This entry searches 8 crystals of three elements for one whose Young's modulus is 108.7 GPa to within 5.0 GPa. Candidates are calculated one after another with PET-OMat-S, using UPET 0.3.1. The following table gives, for each candidate, the volume per atom obtained in earlier calculations.

| candidate | structure | volume per atom (Å³) |
|---|---|---|
| ScGa5N6 | P-4m2 | 12.2 |
| Ta5WC6 | C2/m | 11.1 |
| ZrFe2Ge2 | I4/mmm | 15.0 |
| ScAlP2 | P3m1 | 23.5 |
| TiMoSi2 | Pmn2_1 | 14.5 |
| Nb2CuRu | P4/mmm | 15.7 |
| Ga5InP6 | Pmm2 | 21.7 |
| NbCrN2 | P3m1 | 12.0 |

For crystals of three elements, earlier calculations indicate that where the volume per atom is larger, the Young's modulus is mostly lower. This trend steers the search. The calculation for ScGa5N6, the first candidate, yields a Young's modulus of 208.3 GPa. As the result is too high, the search moves to a larger volume per atom and takes Nb2CuRu (15.7 Å³), which comes out at 152.6 GPa. Since the result lies above the target, the next candidate should have a larger volume per atom. The crystal Ga5InP6, with 21.7 Å³, gives 110.0 GPa. This meets the target of 108.7 GPa within the tolerance, so this crystal is the match, after three runs.